**SbSBr (Pnma): biaxial strain in the (010) plane required for a specified band gap**

The band gap of SbSBr (Pnma) depends on the biaxial strain in the (010) plane, and PBE+D3(BJ) runs in VASP are used to find where it reaches 1.671 eV, within 0.010 eV. Runs are available only at the following settings: -2, -1, 0, +1 and +2 %.

Starting at 0 %, the run returns 1.623 eV. Too low, but a single run cannot show which way to move. The second run, at -1 %, yields 1.571 eV. Drawing a straight line through the last two results puts the target near +0.9 %. The next run uses +1 % and gives 1.670 eV. The target of 1.671 eV is met within the tolerance after three runs.